Finding the share of Na replaced by Ag at which NaLiSe (half-Heusler) reaches a target density

I looked for the share of Na replaced by Ag that brings the density of NaLiSe (half-Heusler) to 3.3 g/cm³, within 0.1 g/cm³, using PBE in VASP 6.6.1 and trying one setting after another. Bear in mind that the calculations can be set up at 0, 25, 50, 75 and 100 % and at no other settings.

My starting point was 50 %, and the result there was 3.9 g/cm³. The value was too high. A single run says nothing about the direction, so the second run went to 0 %, where the result was 2.6 g/cm³. From a linear estimate based on the last two runs, the target should lie near 27 %, so I went to the nearest available setting, 25 %, and got 3.3 g/cm³. Since this lies within the tolerance, the search was complete after three runs.

Below is the full list of those runs, kept in the order in which they were made.

```
share replaced (%)	density (g/cm³)
50	3.9
0	2.6
25	3.3
```